To establish the strain along [0001] under uniaxial stress that gives Hf2Ti3N5 (R-3m) a density of 9.275 g/cm³, within 0.005 g/cm³, a series of PBEsol calculations is run in VASP. Calculations are available only at 0, +0.8, +1.6 and +2.4 %.

Starting at +0.8 %, the calculation gives 9.309 g/cm³.

Stretching a crystal usually lowers its density, as is known. As the value so far is too high, the search continues with +1.6 %, which produces 9.277 g/cm³.

This is within the tolerance of the target, and the search ends here.